The aim is to find, among 16 films with (100) faces that contain germanium, a crystal whose work function is 4.515 eV to within 0.030 eV. Candidates were calculated one after another using PBEsol in VASP.

Values of the mean nearest-neighbour distance from earlier calculations are available for all candidates and are shown in the table.

| candidate | crystal structure | film | mean nearest-neighbour distance (Å) |
|---|---|---|---|
| NiPdSiGe(100) | Pmn2_1 | 3.4 Å | 2.245 |
| PtIrSiGe(100) | Pmn2_1 | 7.2 Å | 2.369 |
| NiPtGe2(100) | Pmn2_1 | 3.6 Å | 2.459 |
| TiNiGe2(100) | Pmn2_1 | 5.8 Å | 2.478 |
| Si5Ge3C2(100) | I-4m2 | 5.4 Å | 2.154 |
| Pd2SiGe(100) | Pmn2_1 | 6.9 Å | 2.406 |
| PdPtGe2(100) | Pmn2_1 | 5.5 Å | 2.459 |
| Si2GeC(100) | Pmn2_1 | 5.1 Å | 1.997 |
| Nb3Si3GeAs2(100) | – | 10 Å, Ge at the surface | 2.566 |
| MnFeGe4(100) | I422 | 5.8 Å | 2.412 |
| Ru2SiGe(100) | P2_1 | 9.5 Å | 2.432 |
| PdPtSiGe(100) | Pmn2_1 | 7.2 Å | 2.401 |
| HfNiGe2(100) | Pmn2_1 | 5.8 Å | 2.505 |
| PtGe2(100) | Pnnm | 8.6 Å | 2.459 |
| GdFe2Ge2(100) | I4/mmm | 4.0 Å | 2.432 |
| SrPd2Ge2(100) | I4/mmm | 6.5 Å | 2.604 |

For films with (100) faces that contain germanium, earlier results indicate that the work function is mostly smaller where the mean nearest-neighbour distance is larger. The choice of candidates follows this tendency. The first candidate is PtIrSiGe(100), whose work function comes out as 4.894 eV. As the result exceeds the target, the search moves to a larger mean nearest-neighbour distance. The next candidate, HfNiGe2(100) (2.505 Å), yields 4.383 eV. Linear estimate from the last two results: a mean nearest-neighbour distance of about 2.470 Å. The closest remaining candidate is TiNiGe2(100), at 2.478 Å. It gives 4.521 eV. Since the value is within the tolerance, this crystal is identified as the one sought, and no further candidates need to be examined.